Finding the biaxial strain in its plane at which BiSbS3 (single layer) reaches a target mean nearest-neighbour distance

Using PBEsol+D3(BJ) in GPAW, we search for the biaxial strain in its plane at which the mean nearest-neighbour distance of BiSbS3 (single layer) equals 2.718 Å within 0.002 Å. The available runs cover 0, +1.5, +3 and +6 %, and no other settings.

We start at 0 % and get 2.706 Å. At this point the result is too low, and stretching a crystal usually moves its atoms apart. The search therefore continues with +1.5 %, which yields 2.719 Å. The result is within the tolerance, and the search is finished after two runs. By interpolation, the setting for exactly 2.718 Å is about +1.38 %.